**Selecting among crystals that contain arsenic by Young's modulus**

We seek, among 13 crystals that contain arsenic, a crystal whose Young's modulus equals 302 GPa to within 2 GPa, calculating the Young's modulus of each candidate in turn with UPET 0.3.1 using PET-OMAD-S.

For each of the candidates, the volume per atom has already been calculated in earlier work, and these values are collected in the table below.

```
candidate,structure,volume per atom (Å³)
Al4GaSb4As,Cm,27.726
Al3Ga2Sb3As2,Cm,26.345
Al3GaSbAs2P,Pm,23.588
ZnPbAsP,I2_12_12_1,24.822
K4Na4Si3GeAs8,C2,26.978
Al3Ga2In2As7,I-4m2,24.281
Al2InBi2As,Cm,30.285
Al3InSb2As2,Pm,27.105
Al6GaBAs8,P-42m,21.581
InMo6As,Pm-3,15.464
AlGaSbAs,Pmm2,25.747
Li2Mg2BiAs,P-4m2,22.387
In2BAsP2,Imm2,20.754
```

Among crystals that contain arsenic, earlier results indicate that a larger volume per atom mostly goes together with a lower Young's modulus, which served as a guide in selecting the next candidate.

The first candidate is Al3Ga2In2As7, whose Young's modulus comes out as 80 GPa. Because the last value is too low, InMo6As is chosen next for its smaller volume per atom of 15.464 Å³, yielding 301 GPa. The crystal thus satisfies the requirement, and the search concluded after two runs.